This section searches 10 crystals that contain sulfur for a volume per atom of 19.934 Å³, with a tolerance of 0.400 Å³. The volume per atom of each candidate is computed in turn with the unnamed code at the PBE level.

The table lists the mean atomic mass of the candidates, which is already available.

```
candidate         mean atomic mass (u)
Zr2TiS4 (P6/mmm)                 51.22
Cu4Bi2S (P-3m1)                 100.60
CsTaS2 (P-6m2)                   94.50
Be2S (P-6m2)                     16.69
Bi2S (Cmmm)                     150.01
Be2S (Cmcm)                      16.69
BeCdS4 (I222)                    41.61
CdS (CsCl type)                  72.23
MnSnS4 (F-43m)                   50.31
Cd7S (P3m1)                     102.37
```

Earlier results for crystals that contain sulfur show that those with a higher mean atomic mass mostly have a larger volume per atom. This was used to guide the choice.

Be2S (Cmcm) is calculated first. Its volume per atom is 15.102 Å³. The value is below the target, and CdS, with a higher mean atomic mass of 72.23 u, is tried next. It gives 19.829 Å³. The result matches the target of 19.934 Å³, so this is the crystal sought. The search took two runs.